**Target volume per atom of FePt (P4/mmm): search over the biaxial strain in the (001) plane**

The aim is to find the biaxial strain in the (001) plane at which the volume per atom of FePt (P4/mmm) reaches 13.112 Å³ within 0.005 Å³. Each run uses PET-OMat-S in UPET. Only the settings 0, +0.5, +1 and +1.5 % are available for calculation.

The search starts at 0 %, which gives 13.008 Å³. The last result was too low. The relevant physical fact is that stretching a crystal usually gives it more volume. Accordingly, +1 % was chosen next. This run gave 13.080 Å³. A linear estimate gives about +1.44 %. The nearest setting that can be used is +1.5 %. It gives 13.112 Å³. The target is met within the tolerance. The search ends with this run.